To find the strain along [0001] under uniaxial stress at which K4TaSbO6 (P3) attains a density of 4.670 g/cm³, within 0.009 g/cm³, we performed a series of r2SCAN calculations with the unnamed code. Since runs are possible only at -4.5, -3, -1.5 and 0 %, the answer is restricted to these values.

Starting at 0 %, we obtain 4.481 g/cm³. It is known that stretching a crystal usually lowers its density. As the current result was too low, this pointed to -1.5 % as the next setting, and the run there gave 4.544 g/cm³. The straight line defined by the last two results crosses the target at approximately -4.5 %, so the next run was made at -4.5 %, the nearest available setting. It yields 4.669 g/cm³. This value lies within the tolerance, so the search was complete after three runs.